Calculations with PBEsol in VASP tell us at which biaxial strain in the (100) plane the mean nearest-neighbour distance of Si2GeO6 (C222) equals 1.636 Å within 0.001 Å. The available runs use -2, -1, 0, +1 and +2 %, and nothing lies in between.

We start at 0 % and obtain 1.630 Å. At this point the value is too low. The next run uses +2 %, because stretching a crystal usually moves its atoms apart, and it gives 1.636 Å. That is close enough to the target of 1.636 Å, and the search ends here.